**Strain along [010] under uniaxial stress as a route to a target band gap in ZnSnO3 (C2/m)**

This search looks for the strain along [010] under uniaxial stress at which the band gap of ZnSnO3 (C2/m) equals 1.40 eV, to within 0.01 eV. All runs are done with r2SCAN in the unnamed code. The search is limited to the settings 0, +1.2, +2.4 and +3.6 %, since runs are possible there and nowhere else.

The first setting is 0 %, and it gives 1.50 eV.
An end setting was tried first, and the value it gave lies above the target. The remaining candidates are therefore all on one side. +1.2 % is next and yields 1.47 eV.
A straight line through the last two points crosses the target at about +4.0 %. Of the available settings, +3.6 % is nearest. It gives 1.40 eV.
The target is met at +3.6 %, where the value is 1.40 eV. The search needed three runs.